Target: a band gap of 0.716 eV for MgPbSeS (R3m), within 0.009 eV. Variable: biaxial strain in the (11-20) plane. Method: LDA in SIESTA. Runs are available only at -2.4, -1.6, -0.8 and 0 %.

At -0.8 % the result is 0.698 eV.

Below target, direction not yet known. A second run at 0 % yields 0.744 eV.

The search stops with no accepted setting. The results for -0.8 % and 0 %, which are neighbouring settings, enclose the target of 0.716 eV, but both miss the tolerance. -0.8 % gives the nearest value, 0.698 eV. A linear estimate places the target near -0.49 %.